At which pressure does the volume per atom of MgZnCd2S4 (Pmmm) come to 18.6 Å³, within 0.1 Å³? We answer this with SevenNet-0 runs in SevenNet. The only settings we can calculate are 0, 3, 6 and 9 GPa.

First run at 0 GPa: 19.2 Å³. The current value is too high. Because pressure lowers the volume per atom, the search continues with 6 GPa and gets 18.0 Å³. From the last two runs a straight line gives roughly 3.0 GPa. We take 3 GPa as the nearest setting. Result: 18.5 Å³. The result falls within the tolerance, and the search ends.

The following table collects the runs above in chronological order.

| pressure (GPa) | volume per atom (Å³) |
|---|---|
| 0 | 19.2 |
| 6 | 18.0 |
| 3 | 18.5 |